## Finding the pressure at which Si3Ge2SnC2 (Cmm2) reaches a target lattice parameter b

Target: a lattice parameter b of 7.7504 Å for Si3Ge2SnC2 (Cmm2), within 0.0060 Å. Setting to vary: pressure. Each value is calculated with PBEsol in GPAW. Runs are possible only at 0, 2.5, 5 and 7.5 GPa.

The search begins at 7.5 GPa, where the value is 7.6280 Å.
The value so far is too low. Since pressure usually shortens the lattice parameters, the next setting is 2.5 GPa. It gives 7.7044 Å.
The linear estimate from the last two runs is about -0.5 GPa. We take 0 GPa, the closest available setting. The result is 7.7505 Å.
The tolerance is met, and no further run is needed.